## AlGa4AsP4 (Cm): finding the share of Ga replaced by In that gives a wanted band gap

This entry tracks a search for the share of Ga replaced by In that brings the band gap of AlGa4AsP4 (Cm) to 0.89 eV, within 0.04 eV, using LDA calculations in GPAW. The geometries used here come from an earlier relaxation with r2SCAN, not with the method that produced the tabulated values. Bear in mind that we can only look at 0, 25, 50, 75 and 100 %, since those are the settings for which runs can be done here.

The first run, at 0 %, gives 1.40 eV. The first run sat at one end of the available settings and its value came out too high. That leaves only the settings on one side, so the next run uses 50 %, which gives 0.89 eV. That is close enough to the target of 0.89 eV, and the search ends.